Determination of the biaxial strain in its plane that sets the electron affinity of BiSbTe3 (single layer)

Calculations with PBEsol in VASP determine which biaxial strain in its plane brings the electron affinity of BiSbTe3 (single layer) to 4.7 eV, within 0.1 eV. Runs are possible only at the following settings: 0, +0.8, +1.6 and +3.2 %.

The first run, at +0.8 %, gives 4.5 eV. The value is too low. With a single run the direction is unknown, so a second run follows at +3.2 %, giving 4.9 eV. Fitting a straight line to the last two results puts the target near +2.00 %. The run is made at +1.6 %, the nearest available setting, and gives 4.7 eV. Result 4.7 eV at +1.6 % satisfies the target. The search ends after three runs.

The following table records each run in the sequence in which it was performed.

| strain (%) | electron affinity (eV) |
|---|---|
| 0.8 | 4.5 |
| 3.2 | 4.9 |
| 1.6 | 4.7 |